The aim is to identify which of 12 films with (11-20) faces has an ionisation energy of 5.0 eV, within 0.1 eV. The ionisation energy is calculated for one candidate at a time with HSE06@PBE in GPAW 26.7.0. The crystal structures used here had previously been relaxed with PBEsol. The table below lists the band gap of the candidates, as determined in earlier calculations.

```
candidate	crystal structure	film	band gap (eV)
AlGaSbP(11-20)	–	8 Å, Sb at the surface	0.66
Al2O3(11-20)	R3m	9.0 Å	5.11
ZnS(11-20)	P6_3mc	7.6 Å	3.86
AlBPN(11-20)	R3m	9.5 Å	1.86
AlIn2P3(11-20)	P3m1	4.1 Å	2.64
AlInAs2(11-20)	R3m	4.2 Å	2.38
BaZrS3(11-20)	P3m1	6.7 Å	2.88
InAlN2(11-20)	R3m	8.2 Å	1.88
BaPbS2(11-20)	R-3m	4.3 Å	3.22
Na4HgP2(11-20)	R-3m	9.9 Å	1.46
Pb2SeS(11-20)	R-3m	8.5 Å	1.73
MgCd2S3(11-20)	P3m1	6.1 Å	3.15
```

For films with (11-20) faces, earlier results indicate that the ionisation energy is mostly higher where the band gap is larger. The candidates are chosen on this basis. Starting with AlBPN(11-20), a value of 5.5 eV was obtained. To bring the value down, the search moved to a smaller band gap: Na4HgP2(11-20), with 1.46 eV, gave 3.9 eV. Joining the last two results by a straight line, the target corresponds to a band gap of approximately 1.74 eV. The calculation for Pb2SeS(11-20), the nearest remaining candidate at 1.73 eV, gave 5.0 eV. The target of 5.0 eV is thereby met within the tolerance, and this crystal is identified as the one sought.